## Dependence of the mean nearest-neighbour distance of ZrCo5RuGe6 (Cmm2) on biaxial strain in the (010) plane

To locate the biaxial strain in the (010) plane that brings the mean nearest-neighbour distance of ZrCo5RuGe6 (Cmm2) to 2.493 Å (tolerance 0.006 Å), we carried out a series of MACE-MPA-0 calculations with MACE 0.3.16. Calculations are available only at the following settings: -3, -1.5, 0, +1.5 and +3 %.

An initial calculation at 0 % yields 2.453 Å. It is known that stretching a crystal usually moves its atoms apart. As the value so far was too low, the search moved to +3 %, where the result was 2.511 Å. A linear estimate from the last two results places the target near +2.1 %. At the closest available setting, +1.5 %, we obtain 2.482 Å. Neither +1.5 % nor +3 %, although adjacent and bracketing the target of 2.493 Å, yields a result within the tolerance. The closest is obtained with +1.5 %, at 2.482 Å. A linear estimate between the two results gives about +2.1 % for the point at which the target would be met.